Which of these 8 crystals of space group P4_32_12 has a band gap of 3.13 eV, within 0.10 eV? We calculate the band gap one candidate at a time with PBEsol in GPAW.

We already have the volume per atom for all candidates from earlier work, as follows.

```
candidate	volume per atom (Å³)
Ba3Si2	32.4
ZnP2	19.4
CdP2	22.8
Ba3Pb2	39.7
Ba3Ge2	33.2
C	5.5
HgP2	22.8
Ba3Sn2	38.3
```

In earlier results for crystals of space group P4_32_12, those with a larger volume per atom have tended to show a smaller band gap, and we use that to choose the next candidate. The first candidate is Ba3Ge2, and it gives 0.37 eV. The value is too low, so we went for C, which has a smaller volume per atom of 5.5 Å³. It gives 4.90 eV. From the last two points, a straight line suggests a volume per atom of about 16.3 Å³. We picked ZnP2, the closest remaining candidate at 19.4 Å³, and got 1.32 eV. After three runs, we have not found the crystal we were looking for. The results and the search rule point to a volume per atom between 5.5 Å³ and 19.4 Å³, aiming at 3.13 eV, yet no candidate left to try has a value there. Of everything computed, C came closest with 4.90 eV.